# Finding the strain along [1-100] under uniaxial stress that gives HgSe (P3_221) a desired density

At which strain along [1-100] under uniaxial stress does the density of HgSe (P3_221) come to 8.392 g/cm³, within 0.004 g/cm³? We settle this by calculations with r2SCAN in the unnamed plane-wave code. Calculations are available only at the following settings: -2.25, -1.5, -0.75 and 0 %.

Starting at -2.25 %, the result is 8.424 g/cm³.

With the result too high, we can rely on a simple physical fact: stretching a crystal usually lowers its density. The setting that this suggests next is -1.5 %, and it gives 8.395 g/cm³. The result lies within the tolerance of the target value, so no further runs are needed.